Share of Si replaced by Sn required for a given formation energy of Si5GeC4 (I-4)

At which share of Si replaced by Sn does the formation energy of Si5GeC4 (I-4) equal 0.55 eV/atom, within 0.04 eV/atom? PET-OMat-S+D3(BJ) calculations in UPET are used to answer this. Runs are available at 0, 40, 60, 80 and 100 % and at no intermediate or further settings.

The first calculation is done at 60 % and gives 0.43 eV/atom. The result is too low. A second run at 100 % is needed to see the direction of the change and gives 0.68 eV/atom. The straight line through the two most recent results crosses the target at about 79 %. At 80 %, the nearest setting available, the result is 0.56 eV/atom. The result is within the tolerance, which ends the search. In total, three runs were needed.

The table below lists all runs described above in the order in which they were carried out.

```
share replaced (%),formation energy (eV/atom)
60,0.43
100,0.68
80,0.56
```